# The strain along [100] under uniaxial stress that gives Cd4PTe2Br (Pmm2) a chosen volume per atom

The search varies the strain along [100] under uniaxial stress until the volume per atom of Cd4PTe2Br (Pmm2) matches 33.923 Å³ within 0.009 Å³, using PW91 in SIESTA. Only the settings 0, +0.8, +1.6 and +2.4 % are available for this search.

Starting at 0 %, the calculation gives 33.746 Å³.

So far the result is too low, and stretching a crystal usually gives it more volume. The next run therefore uses +0.8 % and yields 33.809 Å³.

A linear estimate from the last two runs puts the target near +2.25 %. The run at +2.4 %, the closest setting available, gives 33.926 Å³.

This meets the target of 33.923 Å³ within the tolerance, so no further run follows.